At which biaxial strain in the (0001) plane does the density of CuAgAuSn (P3m1) come to 10.473 g/cm³, within 0.010 g/cm³? The question was answered with r2SCAN calculations carried out in VASP. Runs are available at -3, -2, -1 and 0 % and at no other settings, which means the setting in question can only be one of these.

A first calculation at −1 % yields 10.390 g/cm³.

It is known that stretching a crystal usually lowers its density. With the current value too low, this pointed the search toward −3 %, and the run there gave 10.502 g/cm³.

The runs at −3 % and −1 % fall on either side of the target, and a run at −2 %, between them, gives 10.471 g/cm³.

The result is within the tolerance of the target, which concludes the search.